Runs with SevenNet-l3i5 in SevenNet 0.13.0 are used to pin down the share of Si replaced by Ge at which the mean nearest-neighbour distance of WSi2 (I4/mmm) equals 2.666 Å, to within 0.004 Å. The set-up allows 0, 33.3, 66.7, 83.3 and 100 % only, so any answer has to come from one of these.

First run at 33.3 %: 2.645 Å. The value is below the target. With only one point the direction is unknown, so we try 83.3 %, which gives 2.683 Å.

On a straight line through the last two results, the target would lie at about 61 %. The nearest setting to hand is 66.7 %. It gives 2.666 Å. That is within the tolerance of the target, so the search stops here after three runs.

Full list of runs, earliest at the top:

```json
[
  {"share replaced (%)": 33.3, "mean nearest-neighbour distance (Å)": 2.645},
  {"share replaced (%)": 83.3, "mean nearest-neighbour distance (Å)": 2.683},
  {"share replaced (%)": 66.7, "mean nearest-neighbour distance (Å)": 2.666}
]
```